## Finding the share of S replaced by Se that gives KNaH2S2 (Pm) a chosen volume per atom

The task here is to find the share of S replaced by Se that brings the volume per atom of KNaH2S2 (Pm) to 21.784 Å³, with a tolerance of 0.100 Å³. The answer comes from calculations with PBE using the unnamed code. Calculations are available only at the following settings: 0, 25, 50 and 100 %.

At 25 %, the first calculation gives 22.048 Å³. Too high, then. One result alone does not show the direction, so the next run is at 100 %. The result is 24.274 Å³. This takes us further from the target. A run on the other side, at 0 %, gives 21.720 Å³. This is within the tolerance of the target, so the search ends here. For exactly 21.784 Å³, interpolation between the runs gives about 4.9 %.